Among 11 films that contain carbon, which one has a work function of 3.2 eV, to within 0.1 eV? Each candidate is calculated in turn with PBE, using VASP 6.6.1.

The following table gives the mean nearest-neighbour distance for each candidate, as found in earlier calculations.

```
candidate,crystal structure,film,mean nearest-neighbour distance (Å)
LuYC(11-20),–,"7 Å, Lu at the surface",2.273
WMoC(010),P2_12_12,5.2 Å,2.075
Ta3CN2(010),Amm2,18.5 Å,2.078
Zr2HfCN2(110),I4mm,9.2 Å,2.205
Ta4Nb2C3(10-10),–,"8 Å, Nb at the surface",2.152
Zr2CN(010),C2/m,4.9 Å,2.250
ZrInCN(110),P4/mmm,7.0 Å,2.246
Ta2Nb3C5(001),–,"11 Å, Ta at the surface",2.178
TiTa3NbC5(010),Imm2,8.9 Å,2.137
TaAlSiC(11-20),R3m,7.6 Å,2.141
SiC(11-20),P3m1,9.3 Å,1.743
```

For films that contain carbon, previous calculations suggest that as the mean nearest-neighbour distance rises, the work function tends to fall. We choose the next candidate on that basis.

First, SiC(11-20) is calculated, giving a work function of 4.8 eV. The value lies above the target, and the next choice is therefore Ta3CN2(010), with a larger mean nearest-neighbour distance of 2.078 Å. Its result is 4.4 eV. The result is above the target, so we move to a crystal with a larger mean nearest-neighbour distance. We choose LuYC(11-20) (2.273 Å), which gives 2.9 eV. A linear estimate from the last two results suggests a mean nearest-neighbour distance of about 2.234 Å. Among those left, ZrInCN(110) is nearest, with 2.246 Å. Its result is 3.7 eV. This is too high, so the next candidate should have a larger mean nearest-neighbour distance: Zr2CN(010), with 2.250 Å. It gives 3.2 eV. This is the crystal we were looking for, so the search stops here.